## Tuning the ionisation energy of BeSnP2 (I-42d) through the thickness of a film with (110) faces

The aim here is to find the thickness of a film with (110) faces at which BeSnP2 (I-42d) has an ionisation energy of 5.15 eV, to within 0.01 eV, using PBE in GPAW. The structures used here come from a prior relaxation with PBEsol. Runs can be carried out at 3.8, 5.7, 7.6 and 9.5 Å but not in between or beyond these settings.

The first run, at 5.7 Å, gives 5.18 eV. The result lies above the target. To learn which way to go, we add a run at 7.6 Å, which gives 5.15 eV. The result falls within the tolerance, which completes the search in two runs.